# Locating a crystal with a set formation energy among crystals with the rock-salt structure that contain tellurium

Objective: a formation energy of -1.5373 eV/atom ± 0.0700 eV/atom among 8 crystals with the rock-salt structure that contain tellurium. Method: r2SCAN in VASP 6.6.1, one candidate per run. The candidates and their mean nearest-neighbour distances, as obtained in earlier calculations, are listed here.

```
candidate  mean nearest-neighbour distance (Å)
LaTe                                      3.25
PbTe                                      3.26
BeTe                                      2.68
PdTe                                      2.79
BiTe                                      3.24
YTe                                       3.08
CdTe                                      3.04
AsTe                                      2.95
```

Earlier results for crystals with the rock-salt structure that contain tellurium show that those with a larger mean nearest-neighbour distance mostly have a lower formation energy. This guides the choice of candidates.

PdTe is calculated first and gives -0.2947 eV/atom. Too high. Moving to a larger mean nearest-neighbour distance, YTe (3.08 Å) is calculated and yields -1.5335 eV/atom. That matches the target of -1.5373 eV/atom, so this crystal is the one sought. The search is complete after two runs.